The goal is a crystal with a maximum zone-centre phonon frequency without LO shift of 640.23 cm⁻¹, within 3.00 cm⁻¹, from a pool of 11 crystals of space group C2/m that contain nitrogen. Calculations with PBEsol, run in the unnamed plane-wave code, check the candidates one by one.

The following table lists the mean nearest-neighbour distance of the candidates, known from earlier calculations.

```
candidate  mean nearest-neighbour distance (Å)
Sc7AlN8                                 2.1882
Sc4Al3N7                                2.0613
Sc4Ga3N7                                2.0987
Sc4GaN5                                 2.1949
ZrTi4N5                                 2.0850
Y2Sc2InN5                               2.2732
WMo5N6                                  2.1530
Sc3GaN4                                 2.1843
Sc4In3N7                                2.2310
InAlN2                                  2.1092
TiMoN2                                  2.1282
```

Among crystals of space group C2/m that contain nitrogen, a larger mean nearest-neighbour distance has mostly gone with a lower maximum zone-centre phonon frequency without LO shift in earlier results, and the search uses this to pick candidates.

1. We begin with Sc4In3N7. Its maximum zone-centre phonon frequency without LO shift comes out as 602.92 cm⁻¹.
2. The result lies below the target. We move to a crystal with a smaller mean nearest-neighbour distance, Sc3GaN4 (2.1843 Å), and get 641.88 cm⁻¹.

This is the crystal the search was looking for, found after two runs.